To find the biaxial strain in the (001) plane at which LaCN2Cl (P2_1/m) attains a band gap of 3.272 eV, within 0.010 eV, we performed a series of PBE calculations with Quantum ESPRESSO. The structures entering the calculations were taken from an earlier relaxation with PBEsol. Since runs are possible only at 0, +1.5, +3 and +4.5 %, the answer is restricted to these values.

At 0 %, the initial run gives 3.408 eV.

With the first run at the edge of the range giving too high a value, the search could continue in one direction only, and the run at +3 % then gave 3.278 eV. This value lies within the tolerance, so the search was complete after two runs.